The biaxial strain in the (10-10) plane that gives PtPb (NiAs type) a chosen in-plane stress

At what biaxial strain in the (10-10) plane does PtPb (NiAs type) have an in-plane stress of 0.6 GPa, within 0.1 GPa? PBE runs in VASP 6.6.1 are used to find out. At -1, -0.5, +0.5 and +1 % a run is possible, and at no other setting.

Starting at -1 % yields -1.4 GPa.

Current value: too low. It is known that more stretching needs more tensile stress. Accordingly, -0.5 % comes next and gives -0.7 GPa.

By a linear estimate, the target lies near +0.43 %. The next run uses the nearest setting, +0.5 %, and returns 0.6 GPa.

That is within the tolerance of the target, so the search ends.